The task is to find, among 11 films with (100) faces, a crystal whose ionisation energy is 4.32 eV within 0.20 eV. We use PBEsol in Quantum ESPRESSO 7.5 and calculate one candidate after the other. Earlier calculations give the mean nearest-neighbour distance of each candidate, listed in the table below.

```
candidate	crystal structure	film	mean nearest-neighbour distance (Å)
BaSrTiO4(100)	I4mm	5.9 Å	2.13
TiSnO4(100)	Pmn2_1	4.6 Å	1.87
Hg5SeS4(100)	I-4m2	6.3 Å	2.51
Al2In3P5(100)	I-4m2	6.1 Å	2.44
HfO2(100)	Pca2_1	7.8 Å	1.99
Al3AsP2(100)	–	8 Å, As at the surface	2.35
ZrHfO4(100)	Pmmn	7.1 Å	2.01
Y2Sc3N5(100)	C2/m	14.2 Å	2.18
Ga2InN3(100)	Cmc2_1	5.0 Å	1.90
CsCrCl3(100)	C2/m	18.6 Å	2.60
CO2(100)	P4_12_12	6.0 Å	1.29
```

Among films with (100) faces, earlier results show the ionisation energy mostly falling as the mean nearest-neighbour distance rises: a larger mean nearest-neighbour distance usually means a lower ionisation energy. This guides the search. First we calculate CO2(100) and obtain 8.30 eV. Too high. Next is Y2Sc3N5(100), whose mean nearest-neighbour distance is larger, at 2.18 Å. Its result is 3.12 eV. The last two results, joined by a straight line, point to a mean nearest-neighbour distance of about 1.97 Å. Among those left, HfO2(100) is closest at 1.99 Å. It gives 7.22 eV. A linear estimate gives a mean nearest-neighbour distance of about 2.12 Å for the target. The nearest remaining candidate is BaSrTiO4(100) (2.13 Å), which gives 3.64 eV. Fitting a straight line through the last two results, the target lies near a mean nearest-neighbour distance of 2.10 Å. So we try ZrHfO4(100), with a mean nearest-neighbour distance of 2.01 Å, and obtain 5.84 eV. This is where the search stops without a match. Going by the results so far and the rule we used to pick candidates, the crystal we want should have a mean nearest-neighbour distance between 2.01 Å and 2.13 Å. None of the untried candidates falls in that window. The closest we got was BaSrTiO4(100), with 3.64 eV.